**Choosing one of the crystals of space group I-42d by its mean nearest-neighbour distance**

The question here was which of the 9 crystals of space group I-42d reaches a mean nearest-neighbour distance of 2.44 Å to within 0.02 Å. I used PBE+D3 in CP2K and calculated the candidates one after the other. I started from the known mean atomic mass of the candidates, listed below.

```json
[
  {"candidate": "GaAgSe2", "mean atomic mass (u)": 84},
  {"candidate": "SnS2", "mean atomic mass (u)": 61},
  {"candidate": "InCuSe2", "mean atomic mass (u)": 84},
  {"candidate": "SnTe2", "mean atomic mass (u)": 125},
  {"candidate": "LiInSe2", "mean atomic mass (u)": 70},
  {"candidate": "SnO2", "mean atomic mass (u)": 50},
  {"candidate": "MgSiN2", "mean atomic mass (u)": 20},
  {"candidate": "ZnBi2S4", "mean atomic mass (u)": 87},
  {"candidate": "SnSe2", "mean atomic mass (u)": 92}
]
```

I chose the next candidate based on earlier results for crystals of space group I-42d, where a higher mean atomic mass usually comes with a larger mean nearest-neighbour distance. I started with GaAgSe2, which gave 2.49 Å. To bring the result down, I went to LiInSe2, which has a lower mean atomic mass (70 u). Its result was 2.53 Å. The result of LiInSe2 went against the trend I had assumed, which means the mean atomic mass does not explain everything. I continued with the remaining candidates. Since the result was above the target, I moved to a lower mean atomic mass and tried SnS2 (61 u), which gave 2.44 Å. This crystal is the one I was looking for, so the search ended there.